Using SCAN in VASP 6.6.1, we searched for the pressure giving a lattice parameter a of 3.52 Å for ZnBeS2 (P-4m2), to within 0.01 Å. The search was limited to the settings for which runs were possible, namely 0, 1.5, 3 and 6 GPa.

The search began at 0 GPa, with a result of 3.60 Å. Because pressure usually shortens the lattice parameters, and the value so far was too high, we moved to 3 GPa. It gave 3.56 Å. A linear estimate from the last two runs put the target near 6.0 GPa, so we ran at 6 GPa, the closest setting available. It gave 3.53 Å. This met the target of 3.52 Å within the tolerance after three runs in total.